The question here is at which biaxial strain in the (001) plane the mean nearest-neighbour distance of Sc2GeTe2Se2 (I-4m2) reaches 2.7878 Å, within 0.0003 Å, and calculations with PBE in VASP are used to answer it. Runs are possible at no settings other than -3.6, -2.4, -1.2 and 0 %, so the question can be answered only to within the spacing of this set.

Starting at 0 %, one obtains 2.7886 Å. It is known that stretching a crystal usually moves its atoms apart. With the current value too high, this fixes the side on which the search must continue, and the run with −2.4 % returned 2.7783 Å. Since the target falls between the values found at −2.4 % and 0 %, we try −1.2 %, which lies between them, and obtain 2.7879 Å. This lies within the tolerance, and the search ends here. The setting that gives exactly 2.7878 Å lies, by interpolation between the runs, at about −1.21 %.